Unnamed-code calculations with PBE+D3(BJ) guide the search. The target is a lattice parameter c of 9.070 Å for Ti2CS2 (I4/mmm), within 0.050 Å. We vary the pressure. We can run the calculation only at 0, 2, 4, 6 and 8 GPa.

We start at 0 GPa. The result is 10.126 Å. Physics points the way here: pressure usually shortens the lattice parameters. With the value too high, we pick 2 GPa. The result is 9.721 Å. The linear estimate from the last two runs is about 5.2 GPa. The nearest setting we can use is 6 GPa. The result is 9.221 Å. A straight line through the last two runs reaches the target at about 7.2 GPa. The nearest available setting is 8 GPa. It gives 9.042 Å. This meets the target of 9.070 Å. The search ends.

Here are all the runs in order.

| pressure (GPa) | c (Å) |
|---|---|
| 0 | 10.126 |
| 2 | 9.721 |
| 6 | 9.221 |
| 8 | 9.042 |